Goal: find, among 13 crystals of space group Pmm2, a crystal whose band gap is 3.466 eV within 0.100 eV. Calculations use r2SCAN in GPAW 26.7.0, one candidate at a time.

Earlier calculations already give the formation energy of every candidate, listed below.

```
candidate,formation energy (eV/atom)
KScTeS,-1.508
ZrNbW2N4,-0.903
MgZnO2,-2.224
MgCdHg2Se4,-0.689
HfTa2NbC4,-0.842
ZrTiW2Si4,-0.215
KScTi2O6,-3.218
MgPbSeS,-0.947
Ba3HfTi2O9,-3.453
Al5GaAs6,-0.604
CuAg2Sn,0.084
GeSnPbC,0.773
AlIn5As2P4,-0.435
```

Earlier results for crystals of space group Pmm2 show that those with a higher formation energy mostly have a smaller band gap. This guides the choice among the candidates.

1. HfTa2NbC4 is calculated first and gives 0.000 eV.
2. Too low. Next is KScTi2O6, which has a lower formation energy (−3.218 eV/atom), giving 3.408 eV.

Close enough to 3.466 eV. This crystal is the one, found after two runs.